Steering the mean nearest-neighbour distance of MgO (rock salt) with the share of Mg replaced by Cd

This search looks for the share of Mg replaced by Cd that gives MgO (rock salt) a mean nearest-neighbour distance of 2.13 Å, within 0.01 Å. Each run is a calculation with PET-OMat-S in UPET. Runs were possible at a fixed set of values, namely 0, 25, 50, 75 and 100 %.

The search begins at 75 %, which gives 2.35 Å. The result lies above the target. A second run, at 25 %, is needed to find the direction. It yields 2.22 Å. That was the right direction, just too short a step. So we push on to 0 %. The result is 2.13 Å. It lies within the tolerance of the target. No further run is needed.

Here are all the runs, in the order they were carried out.

| share replaced (%) | mean nearest-neighbour distance (Å) |
|---|---|
| 75 | 2.35 |
| 25 | 2.22 |
| 0 | 2.13 |